This section finds the strain along [11-20] under uniaxial stress that gives Ru (hcp) a density of 12.71 g/cm³, within 0.01 g/cm³. All runs used PBEsol as implemented in VASP. Only -1.5, -0.75, 0, +0.75 and +1.5 % are available as settings for the runs.

At 0 %, the result is 12.61 g/cm³. The current result is too low. Because stretching a crystal usually lowers its density, the search moved to -1.5 %, which gave 12.71 g/cm³. The result is close enough to 12.71 g/cm³, so no further runs were needed.